We search 9 chlorine-doped crystals for a change in volume per atom of 4.8 %, within 0.2 %, with one PBE calculation in the unnamed code per candidate. Values of distance to the site's neighbours for all candidates, taken from earlier calculations, are as follows.

```
candidate	crystal structure	defect	mean distance to neighbours (Å)
Al2S3	P6_1	Cl-doped, cell of 30 atoms	2.656
MgZnW2O8	P2	Cl-doped, cell of 24 atoms	2.382
ZrHfAl4C5	R3m	Cl-doped, cell of 33 atoms	2.688
Ba2SrHf3O9	Cmmm	Cl-doped, cell of 30 atoms	2.515
Zn2SeS	P3m1	Cl-doped, +1% biaxial strain in the (0001) plane, cell of 36 atoms	2.633
HfTaC2	R-3m	Cl-doped, cell of 28 atoms	2.535
MgZnO2	P3m1	Cl-doped, cell of 36 atoms	2.423
Zn2TeSe	P-4m2	Cl-doped, cell of 32 atoms	2.691
La6In2CO	P4/mmm	Cl-doped, cell of 40 atoms	2.806
```

The choice uses the trend found earlier for chlorine-doped crystals: a larger distance to the site's neighbours mostly comes with a smaller change in volume per atom.

The search begins with Cl-doped ZrHfAl4C5, with a change in volume per atom of 3.0 %. This is too low, so a crystal with a smaller distance to the site's neighbours follows: Cl-doped HfTaC2 (2.535 Å), which gives 3.5 %. Being too low, the result calls for a smaller distance to the site's neighbours. Cl-doped MgZnO2, with 2.423 Å, gives 4.5 %. A straight line through the last two points gives a distance to the site's neighbours of about 2.389 Å. We take Cl-doped MgZnW2O8, whose distance to the site's neighbours of 2.382 Å is nearest among those left, and obtain 6.0 %. After four runs, the search (target: 4.8 %) ended without a match. The results and the guiding rule point to a distance to the site's neighbours between 2.382 Å and 2.423 Å, yet no remaining candidate lies in that interval. The closest result was 4.5 %, for Cl-doped MgZnO2.